Screening crystals of four elements by Debye temperature

Search among 10 crystals of four elements for a Debye temperature of 424.11 K within 7.00 K, calculating one candidate at a time with PET-OMat-S in UPET.

Each candidate already has a calculated volume per atom, listed below.

\begin{tabular}{lr}
\hline
candidate & volume per atom (Å³) \\
\hline
Co4Mo4SiGe3 (P-43m) & 14.8 \\
NbRuMo2O10 (P4mm) & 14.0 \\
Si5Ge5SnC (Cm) & 20.7 \\
Al3InCo2Ni2 (I4mm) & 12.8 \\
ZnTlAsSe (R3m) & 28.1 \\
SiGePbC (I2\_12\_12\_1) & 19.7 \\
Ni2Pd2SiGe (P4mm) & 13.3 \\
Si4GePbN8 (Pm) & 12.1 \\
MnAlInCo (Imma) & 14.4 \\
ScAlCdCu (F-43m) & 17.5 \\
\hline
\end{tabular}

Earlier results for crystals of four elements show that those with a larger volume per atom mostly have a lower Debye temperature. This guides the choice. The first candidate, Si4GePbN8, gives 561.14 K. The result is too high, so ScAlCdCu follows, its volume per atom larger at 17.5 Å³. Result 307.27 K. By a straight line through the last two points, the target lies near 15.0 Å³ in volume per atom. Co4Mo4SiGe3 (14.8 Å³) is nearest and gives 375.17 K. Linear estimate from the last two results: volume per atom about 12.9 Å³. Closest remaining is Al3InCo2Ni2, at 12.8 Å³, giving 419.47 K. That meets the target. The search ends with this crystal after four runs.